Matching a desired density within crystals that contain chlorine

We search 10 crystals that contain chlorine for a density of 2.5 g/cm³ within 0.1 g/cm³. The density of each candidate is calculated separately with PET-OMAD-S in UPET.

For all candidates, the mean atomic mass is known in advance, as listed below.

```
candidate                  mean atomic mass (u)
Na6CdCl8 (Fm-3m)                           35.6
RbK2Cl3 (Immm)                             45.0
KMgCl3 (cubic perovskite)                  34.0
LiCl (zinc blende)                         21.2
Ti4HCl (P2/m)                              38.0
KAuCl4 (P2_1/c)                            63.0
Au4BN2Cl (P4/mmm)                         107.8
CsCl (zinc blende)                         84.2
Cs2Cu2Br3Cl3 (Fmm2)                        73.9
MgZr2N3Cl (P4/mmm)                         40.6
```

Earlier results for crystals that contain chlorine show that those with a higher mean atomic mass mostly have a higher density. This guides the choice among the candidates.

The search starts with Au4BN2Cl, which gives 11.6 g/cm³. This result is too high, so the next candidate should have a lower mean atomic mass. It is LiCl, with a mean atomic mass of 21.2 u, and gives 1.8 g/cm³. A linear estimate gives a mean atomic mass of about 27.4 u. Among the remaining candidates, KMgCl3 comes closest at 34.0 u. It gives 2.3 g/cm³. Drawing a straight line through the last two results gives a mean atomic mass near 39.1 u. Ti4HCl, with a mean atomic mass of 38.0 u, is the nearest candidate left and yields 4.6 g/cm³. Too high a result calls for a lower mean atomic mass. The candidate Na6CdCl8, at 35.6 u, gives 2.5 g/cm³. The crystal therefore meets the target. No further candidates were examined.